We have been determining, by calculation with rev-vdW-DF2 in VASP, which biaxial strain in the (0001) plane gives NbMoSe2S2 (P-6m2) a density of 6.01 g/cm³ to within 0.03 g/cm³. Our runs are restricted to -3, -1.5, 0, +1.5 and +3 %, which means any answer must come from among these points.

Our starting point was 0 %, where the calculation gave 5.74 g/cm³. The value obtained so far was too low, and since stretching a crystal usually lowers its density, the search moved to -1.5 %, which gave 5.89 g/cm³.

A linear estimate from the latest two points places the target at roughly -2.7 %, and the run at the nearest setting, -3 %, returned 6.03 g/cm³. Since this is within the tolerance, the search was complete.